Among 11 films that contain phosphorus, we are looking for one with an ionisation energy of 4.7 eV, within 0.1 eV. We compute the ionisation energy for one crystal after another, using PBEsol in SIESTA. Here is the band gap for each candidate, known from earlier calculations:

| candidate | crystal structure | film | band gap (eV) |
|---|---|---|---|
| Li2AgP(0001) | P6_3/mmc | 3.8 Å | 0.2 |
| B4PN3(010) | Cm | 6.5 Å | 0.8 |
| AlIn4SbP4(100) | I-4 | 14.0 Å | 0.9 |
| Ge15P2N18(0001) | – | 8 Å, P at the surface | 0.9 |
| LiZn2CuP2(110) | – | 8 Å, Cu at the surface | 0.8 |
| Al2GaAs2P(11-20) | P3m1 | 7.9 Å | 1.1 |
| AlGaSbP(11-20) | P3m1 | 12.3 Å | 0.7 |
| Al5Sb3P2(11-20) | – | 11 Å, P at the surface | 1.3 |
| AlGa2AsP2(100) | I-4m2 | 3.9 Å | 1.8 |
| Ga3As2P(010) | Imm2 | 17.8 Å | 0.9 |
| In2SbP(11-20) | R3m | 8.9 Å | 1.0 |

To choose the next candidate, we lean on earlier results for films that contain phosphorus, which show that those with a larger band gap mostly have a higher ionisation energy.

First up is Ge15P2N18(0001), with an ionisation energy of 5.6 eV.

Too high. AlGaSbP(11-20), whose band gap is 0.7 eV, is smaller in band gap and gives 4.6 eV.

This is the crystal we were looking for, so the search ends here.